The aim here is to find, among 12 crystals that contain iridium, one with a density of states near the Fermi level of 0.438 states/eV per atom to within 0.010 states/eV per atom. Each candidate gets its own LDA calculation in SIESTA, one after the other. For the geometry, we relied on structures relaxed earlier with r2SCAN.

Each candidate's mean atomic mass is known in advance, and the list is below.

<table>
<tr><th>candidate</th><th>structure</th><th>mean atomic mass (u)</th></tr>
<tr><td>Ir2Si</td><td>P6_3/mmc</td><td>138</td></tr>
<tr><td>AlCu2Ir</td><td>R3m</td><td>87</td></tr>
<tr><td>PtIrSiGe</td><td>Pmn2_1</td><td>122</td></tr>
<tr><td>PtIr</td><td>Cmmm</td><td>194</td></tr>
<tr><td>Al6Cu2Ir</td><td>P2/m</td><td>53</td></tr>
<tr><td>TiIrSi4</td><td>Amm2</td><td>59</td></tr>
<tr><td>PtIrW2</td><td>Pmm2</td><td>189</td></tr>
<tr><td>PdIrGe</td><td>P4/nmm</td><td>124</td></tr>
<tr><td>Al6CuIr</td><td>P-6m2</td><td>52</td></tr>
<tr><td>Ir2W</td><td>Cmcm</td><td>189</td></tr>
<tr><td>TiIrSi2</td><td>P2_1/m</td><td>74</td></tr>
<tr><td>IrW</td><td>Pmma</td><td>188</td></tr>
</table>

For crystals that contain iridium, past results suggest that a higher density of states near the Fermi level usually comes with a higher mean atomic mass. We pick candidates with that in mind. Our first calculation, for Ir2W, gives 0.588 states/eV per atom. To bring the value down to the target, we chose a crystal with a lower mean atomic mass, namely Ir2Si at 138 u. The result is 0.498 states/eV per atom. The straight line through the last two results reaches the target at a mean atomic mass of about 104 u, so AlCu2Ir, with 87 u, is next. It comes out at 0.444 states/eV per atom. With that, we have found the crystal we wanted, and no further candidates need checking.